Determination of the biaxial strain in the (0001) plane that gives WSe2 (P6_3/mmc) a specified in-plane stress

The objective is an in-plane stress of 1.992 GPa for WSe2 (P6_3/mmc), to within 0.400 GPa, by adjusting the biaxial strain in the (0001) plane. Each run is a PBE+D3(BJ) calculation in VASP 6.6.1. Calculations are available only at the following settings: -1.6, -0.8, +0.8 and +1.6 %.

A first calculation at -0.8 % yields -1.925 GPa.
At this stage the result is too low. It is known that more stretching needs more tensile stress. The search therefore moves to +0.8 %, where the value is 1.808 GPa.
The result agrees with the target of 1.992 GPa within the tolerance, so no further runs are needed.